Finding the share of S replaced by Te that gave ZrTaS4 (P2/m) a set formation energy

Goal: a formation energy of −0.7779 eV/atom (within 0.0400 eV/atom) for ZrTaS4 (P2/m), to be reached by adjusting the share of S replaced by Te. All runs used PBE+D3(BJ) in VASP. Settings available for the runs: 0, 25, 50, 75 and 100 %. Nothing in between could be run.

Run 1 was made at 0 % and gave −1.3832 eV/atom. The result of the first run, made at an end of the range of settings, was too low. That left only the settings on one side. 25 % was tried next and gave −1.1758 eV/atom. A straight line through the last two runs reached the target at about 73 %. The nearest available setting was 75 %, which gave −0.7646 eV/atom. That met the target within the tolerance. The search was closed after three runs.